Here we search 11 crystals of three elements for one with a density of 11.997 g/cm³, with a tolerance of 0.200 g/cm³. Each step is a PET-OMat-S calculation in UPET for a single candidate. The table below gives the mean atomic mass of each candidate, which we know beforehand.

```
candidate  structure  mean atomic mass (u)
Ta2AlAg         Pmmm                 124.2
ScZrGa2         Pmmm                  68.9
InSnBi          I4mm                 147.5
Sc4Se3S        Pm-3m                  56.1
LuSc3N         Pm-3m                  64.8
In2Ag3Sn2       C2/m                 113.0
TiMoSi2       Pmn2_1                  50.0
Mn3Zn2In      P4/mmm                  68.4
TaNb3C4         C2/m                  63.5
HfTiB2        P4/mmm                  62.0
Co3NiSi8      I4/mmm                  38.3
```

A useful pattern from earlier results: among crystals of three elements, a higher mean atomic mass mostly comes with a higher density. We will use this as a guide.

Starting with ScZrGa2, we get a density of 6.058 g/cm³.

We are below the target, so we go to Ta2AlAg, whose mean atomic mass of 124.2 u is higher. This gives 11.946 g/cm³.

This is within the tolerance of the target, so this crystal is the one we were looking for.